Calculations with PBE in VASP were used to locate the biaxial strain in the (0001) plane at which the density of states near the Fermi level of CdNiSe2 (R3m) came to 0.84 states/eV per atom, within 0.01 states/eV per atom. Only the settings -0.8, 0, +0.8 and +1.6 % were available for the calculations.

The search began at 0 %, which gave 0.79 states/eV per atom. As the value lay below the target and its dependence on the setting was not yet known, a second point at +0.8 % was calculated. It gave 0.75 states/eV per atom.

Drawing a straight line through the last two points gave an estimate of about -1.00 %. The nearest available setting was -0.8 %, which gave 0.84 states/eV per atom. This value fell within the tolerance, so the search was concluded after three runs.